### Adjusting biaxial strain in the (001) plane to reach a set density in ScHf3Ti4Si8 (Pm)

At which biaxial strain in the (001) plane would the density of ScHf3Ti4Si8 (Pm) come to 6.468 g/cm³, within 0.010 g/cm³? This was determined by PBEsol calculations in the unnamed plane-wave code. Only the settings 0, +0.8, +1.6 and +2.4 % were available for the runs.

A first calculation was made at +0.8 %. The result was 6.512 g/cm³. At this point the result was too high. It is known that stretching a crystal usually lowers its density. The search therefore moved to +2.4 %, which gave 6.364 g/cm³. A straight line through the last two runs reached the target at about +1.28 %. The nearest setting available was +1.6 %, which gave 6.437 g/cm³. The workflow stopped without success. Neither +0.8 % nor +1.6 %, adjacent among the available settings, gave a result within the tolerance, although the target of 6.468 g/cm³ lay between them. +1.6 % was the closer, giving 6.437 g/cm³. A linear estimate put the matching setting at about +1.27 %.